## Searching crystals that contain sodium for a target mean nearest-neighbour distance

We search 12 crystals that contain sodium for a mean nearest-neighbour distance of 3.30 Å, within 0.05 Å, calculating one candidate at a time with PET-OMAD-S in UPET. The mean atomic mass of each candidate is already known and listed below.

| candidate | mean atomic mass (u) |
|---|---|
| NaSrSb (half-Heusler) | 77 |
| NaCaI3 (Pnma) | 89 |
| NaAlGe (half-Heusler) | 41 |
| Na2LiAlH6 (Fm-3m) | 9 |
| NaLi5P2 (P3m1) | 15 |
| NaMg14Nb (P-6m2) | 29 |
| NaLiTe2 (P3m1) | 71 |
| NaHF2 (I4/mcm) | 15 |
| Cs2NaScCl6 (Fm-3m) | 55 |
| NaLaAl2As2 (Pm) | 61 |
| NaBiS2 (Fdd2) | 74 |
| Na2CaYCuS4 (P-42m) | 41 |

Previous work on crystals that contain sodium shows that their mean atomic masses and mean nearest-neighbour distances mostly increase together, which guides the selection.

First comes Na2LiAlH6, whose mean nearest-neighbour distance is 1.93 Å. Since the value falls short of the target, NaSrSb follows, with a higher mean atomic mass of 77 u. It yields 3.27 Å. This crystal is therefore the one sought, and the search ends after two runs.